The question here is which biaxial strain in the (001) plane brings the volume per atom of ZrCu (CsCl type) to 17.64 Å³, with a tolerance of 0.01 Å³. The runs were done with CHGNet 0.3.0 in the chgnet package. Keep in mind that runs can be done only at -1.5, -0.75, 0, +0.75 and +1.5 %.

The search begins with a run at 0 %, which gives 17.58 Å³. Because stretching a crystal usually gives it more volume, a value that is too low calls for +0.75 % next. This run gives 17.65 Å³. This meets the target of 17.64 Å³ within the tolerance, so no further runs are needed. In total the search took two runs. Interpolation between the runs gives about +0.643 % for exactly 17.64 Å³.